Search over pressure for a target lattice parameter c in GeO2 (rutile)

Using TPSS in VASP, we searched for the pressure that brings the lattice parameter c of GeO2 (rutile) to 2.906 Å, with a tolerance of 0.001 Å. Only the settings 0, 3, 6, 9 and 12 GPa were available for runs, and no values between them have been computed.

At 0 GPa, the first calculation returned 2.924 Å. The value obtained so far was too high, and since pressure usually shortens the lattice parameters, the search moved to 3 GPa, which gave 2.918 Å. Drawing a straight line through the two most recent results puts the target near 9.0 GPa. We therefore chose 9 GPa, which is as close as the settings allow, and found 2.906 Å. The result matches the target of 2.906 Å within the tolerance, and with three runs made the search was finished.